Target: a volume per atom of 32.88 Å³, within 0.50 Å³, for NaCl (rock salt). Setting varied: share of Cl replaced by I. Method: PBEsol in VASP 6.6.1. The accessible settings are limited to 0, 33.3, 66.7, 83.3 and 100 %.

At 66.7 %, the first run yields 29.25 Å³. One run cannot show the direction for a value below the target. A run at 33.3 % is added and gives 25.60 Å³. A straight line through the last two runs reaches the target at about 100 %. The nearest available setting, 100 %, gives 32.66 Å³. The result lies close enough to 32.88 Å³, within the tolerance, and the search is complete.